Goal: a basal-plane Drude plasma energy of 6.089 eV, within 0.100 eV, among 8 crystals that contain lithium. Candidates are calculated singly with PBE in GPAW 26.7.0.

The volume per atom of every candidate is already known from earlier calculations. The table lists these values.

```
candidate        volume per atom (Å³)
LiIr (WC type)                 13.584
LiRh (WC type)                 13.544
LiPd (WC type)                 14.196
Li3Al2 (R-3m)                  16.241
Li3Ga2 (R-3m)                  15.480
LiPt (WC type)                 14.059
LiAg (I4_1/amd)                16.486
Li3In2 (R-3m)                  19.113
```

Guide for the search: in earlier results for crystals that contain lithium, a larger volume per atom mostly came with a lower basal-plane Drude plasma energy.

First comes LiIr, whose basal-plane Drude plasma energy is 8.525 eV.

Too high, so we move to a larger volume per atom. For LiAg, with 16.486 Å³, the result is 6.082 eV.

With 6.082 eV, LiAg meets the target after two runs.